## Tuning the Fermi velocity of InSbAsP (R3m) by pressure

Question: at which pressure does the Fermi velocity of InSbAsP (R3m) reach 4.0 ×10⁵ m/s, within 0.1 ×10⁵ m/s? The answer is obtained from LDA calculations in PySCF 2.15.1. Lattice parameters and atomic positions come from an earlier relaxation with r2SCAN+rVV10. Calculations are available only at 0, 1, 2 and 4 GPa.

An initial calculation at 4 GPa gives 5.6 ×10⁵ m/s. Run 1 was placed at a boundary setting and returned a value above the target. All remaining candidates lie on one side of it. The next run, at 1 GPa, returned 4.8 ×10⁵ m/s. The value moved toward the target without reaching it, so the setting is taken further, to 0 GPa. Result: 4.0 ×10⁵ m/s. This satisfies the tolerance for the target value 4.0 ×10⁵ m/s, and the search ends after three runs.